Searching crystals that contain hafnium for a given mean nearest-neighbour distance

Among 11 crystals that contain hafnium, I looked for one with a mean nearest-neighbour distance of 2.82 Å, give or take 0.03 Å. Each candidate was calculated separately with PET-OMat-S in UPET.

These are the candidates, along with their mean atomic mass, which is already known:

```
candidate           mean atomic mass (u)
HfFe5Ge2Sn2 (Cm)                   84.04
YHfNbAl (Pmm2)                     96.82
HfTi3ZnAu (Cm)                     97.41
HfMnSi2 (Pmn2_1)                   72.40
Hf2Co4Si3Ge (Amm2)                 74.96
Hf2Si2PI (P4mm)                    95.17
Hf6AlSn (Pm-3)                    152.08
Hf2NiRu (Heusler)                 129.19
HfTiB2 (P2_1/m)                    61.99
Hf3Nb3C2N4 (Cm)                    74.52
HfV2MoO8 (C222)                    42.03
```

For crystals that contain hafnium, earlier results suggest that those with a higher mean atomic mass mostly have a larger mean nearest-neighbour distance too. That helps narrow down which candidate to try.

The first candidate is Hf3Nb3C2N4, and its mean nearest-neighbour distance comes out at 2.23 Å.

Too low. Moving to a higher mean atomic mass, the next candidate is Hf6AlSn (152.08 u), which gives 2.83 Å.

This crystal fits 2.82 Å, which means the search is over after two runs.